The volume per atom of crystals that contain nickel: a screening study

The search covers 10 crystals that contain nickel, with a target volume per atom of 12.9 Å³ and a tolerance of 0.3 Å³. The volume per atom of one candidate at a time is calculated with PBE+U in VASP.

The table below gives the known mean atomic mass of each candidate.

```
candidate            mean atomic mass (u)
Sr4Ni6MoO16 (Fmm2)                   39.1
NiO (P4_2/mmc)                       37.3
NdEuNi12P7 (P-6)                     58.0
CsZn3NiF9 (P-6c2)                    39.9
FeNi3Si2O8 (Pmc2_1)                  29.7
VAlNiO4 (Imma)                       28.7
Li2NbNi3O8 (P6_3mc)                  29.3
Ba2Ni7F18 (P-1)                      38.1
Tl2FeNiF7 (Imma)                     59.7
Gd5Ni6Pd3As7 (P-6)                   94.4
```

As a guide, earlier data on crystals that contain nickel show that the volume per atom is mostly larger for those whose mean atomic mass is higher. For Sr4Ni6MoO16, the first candidate, the volume per atom comes out as 17.4 Å³. Since the value exceeds the target, a crystal with a lower mean atomic mass is chosen next. This is VAlNiO4, at 28.7 u, which gives 10.4 Å³. The linear estimate from the last two results is a mean atomic mass of about 32.4 u. FeNi3Si2O8, with 29.7 u, is the nearest remaining candidate. Its result is 10.7 Å³. Since the value falls short of the target, a crystal with a higher mean atomic mass is chosen next. This is Ba2Ni7F18, at 38.1 u, which gives 12.7 Å³. The result agrees with the target of 12.9 Å³ within the tolerance. The search ends with this crystal.